Runs with PET-OMat-S in UPET are used to find a crystal with a Debye temperature of 294.8 K, within 20.0 K. There are 11 crystals of four elements to choose from, and they are calculated one at a time.

Earlier calculations give the volume per atom for every candidate. They are listed below.

<table>
<tr><th>candidate</th><th>structure</th><th>volume per atom (Å³)</th></tr>
<tr><td>Nb4Co4NiRu</td><td>P4/mmm</td><td>14.17</td></tr>
<tr><td>Co6Pt2SiGe3</td><td>P3m1</td><td>12.73</td></tr>
<tr><td>Zr2TaMoB8</td><td>Pmmm</td><td>9.62</td></tr>
<tr><td>Co2NiPdGe4</td><td>Pm</td><td>14.18</td></tr>
<tr><td>GeSn4Te4S</td><td>R3m</td><td>30.70</td></tr>
<tr><td>CoPtIr2Si4</td><td>Pm</td><td>14.13</td></tr>
<tr><td>Ni2CuAuSn2</td><td>P-3m1</td><td>15.66</td></tr>
<tr><td>AlGa3P2N2</td><td>P3m1</td><td>16.03</td></tr>
<tr><td>Ba2TaRuO6</td><td>P4/mmm</td><td>13.77</td></tr>
<tr><td>TiMnAl2O6</td><td>R3</td><td>9.92</td></tr>
<tr><td>ZrHfTiN3</td><td>I4mm</td><td>11.29</td></tr>
</table>

The choice of candidates is guided by earlier results. For crystals of four elements, those with a larger volume per atom mostly have a lower Debye temperature. Zr2TaMoB8 is calculated first. It gives 785.2 K. Too high a value calls for a larger volume per atom. The next candidate is AlGa3P2N2, at 16.03 Å³. The result is 489.1 K. The result is too high. So the search turns to a larger volume per atom. The choice is GeSn4Te4S, at 30.70 Å³. Its result is 149.9 K. The volume per atom of the wanted crystal is expected between 16.03 Å³ and 30.70 Å³. This follows from the results so far and the rule used in the search. No untried candidate falls between these values. The search closes after three runs. The nearest result is that of GeSn4Te4S, at 149.9 K.